### Which of the crystals that contain lanthanum has the maximum zone-centre phonon frequency without LO shift we want

Out of 12 crystals that contain lanthanum, we look for one with a maximum zone-centre phonon frequency without LO shift of 642.8 cm⁻¹, within 20.0 cm⁻¹, and compute the maximum zone-centre phonon frequency without LO shift one candidate at a time with r2SCAN in the unnamed code.

Here is the volume per atom for each candidate, taken from earlier calculations.

```
candidate,structure,volume per atom (Å³)
LaVO4,I4_1/amd,15.202
LaTaO4,C2/c,13.819
La2O3,R-3,18.883
LaCuO2,R-3m,18.090
La5As4P,Immm,29.438
ThLa,CsCl type,34.214
LaClO,P4/nmm,19.648
LaAsO4,I4_1/amd,14.982
KLaTi2O6,P4/mmm,11.924
LaScIn2O6,P-6m2,14.699
LaIn2BiO6,R32,13.976
LaLuS3,Pnma,24.357
```

Earlier results for crystals that contain lanthanum show that those with a larger volume per atom mostly have a lower maximum zone-centre phonon frequency without LO shift. We use that to pick which candidate to try.

We start with ThLa, and its maximum zone-centre phonon frequency without LO shift comes out at 77.7 cm⁻¹. The result is below the target, so we go for a smaller volume per atom. With LaCuO2, at 18.090 Å³, we get 651.8 cm⁻¹. That is the one we want, so we stop the search after two runs.